Which biaxial strain in the (001) plane gives ScN (rock salt) the wanted maximum zone-centre phonon frequency without LO shift

We search for the biaxial strain in the (001) plane that brings the maximum zone-centre phonon frequency without LO shift of ScN (rock salt) to 361.28 cm⁻¹, with a tolerance of 4.00 cm⁻¹. Each run uses PBEsol in Quantum ESPRESSO 7.5. The choice of settings is limited to 0, +1.5, +3 and +4.5 %.

We start at 0 % and obtain 304.49 cm⁻¹. The first result, taken at an end of the range, was too low. This leaves only one direction open. Running with +1.5 % gives 334.02 cm⁻¹. Fitting a straight line to the last two results puts the target near +2.9 %. The run at +3 %, the nearest setting, gives 358.95 cm⁻¹. This falls within the tolerance. The search is complete after three runs.

The following table summarizes every run in the order in which it was performed.

| strain (%) | max. phonon at Γ, no LO shift (cm⁻¹) |
|---|---|
| 0 | 304.49 |
| 1.5 | 334.02 |
| 3 | 358.95 |